**Among crystals that contain potassium: which crystal has the band gap we need**

The task: among 11 crystals that contain potassium, find one whose band gap is 4.454 eV, within 0.100 eV. We run PBEsol+D3(BJ) in VASP 6.6.1 for one crystal at a time. We did not relax the structures with the same method. That step was done with r2SCAN. We do not need to calculate the mean atomic mass. It is known for all candidates:

\begin{tabular}{lrr}
\hline
candidate & structure & mean atomic mass (u) \\
\hline
Rb2KAsCl5F & I4mm & 48.12 \\
Rb2KAsCl3F3 & Fmm2 & 44.83 \\
CsK3Tl4O4 & P1 & 94.31 \\
KBrO3 & R3m & 33.40 \\
Rb2KAsClF5 & I4mm & 41.54 \\
CsKTl2O2 & P-1 & 102.13 \\
KTlO & C2/m & 86.49 \\
Rb2KAsCl6 & Fm-3m & 49.77 \\
Cs3KTl4O4 & P1 & 109.95 \\
K2BrClO6 & R3m & 28.95 \\
Rb2KAsF6 & Fm-3m & 39.89 \\
\hline
\end{tabular}

We can lean on earlier results for crystals that contain potassium. In those, crystals with a higher mean atomic mass mostly had a smaller band gap. The choice follows this trend.

We start with Rb2KAsCl6. The result is 3.376 eV.

That is too low. So next we pick a crystal with a lower mean atomic mass: K2BrClO6, at 28.95 u. It gives 4.392 eV.

That is close enough to 4.454 eV. This crystal is the one we wanted.